Target: a bulk modulus of 60.0 GPa, within 10.0 GPa. Candidates: 12 crystals of space group P3m1 that contain carbon. Method: SevenNet-l3i5 in SevenNet, one candidate per run.

Values of formation energy for each candidate, from earlier calculations, are listed below.

| candidate | formation energy (eV/atom) |
|---|---|
| Si2SnC3 | 0.37 |
| Si3Sn4C | 0.46 |
| TaVMoC3 | -0.33 |
| ZrWC | -0.34 |
| Hf3W3Si2C4 | -0.39 |
| VWCN | -0.49 |
| HfWC | -0.40 |
| In2CO | -0.19 |
| Ga2CO | -0.49 |
| Ti3V3Si2C4 | -0.75 |
| Tl2CO | 0.54 |
| NbVC | -0.41 |

In earlier results for crystals of space group P3m1 that contain carbon, formation energy and bulk modulus mostly change in opposite directions. Candidates are chosen accordingly.

The search starts with Si2SnC3, which gives 148.9 GPa. The result exceeds the target. The next candidate has a higher formation energy: Tl2CO (0.54 eV/atom), which gives 68.2 GPa. This is the required crystal. The search is complete after two runs.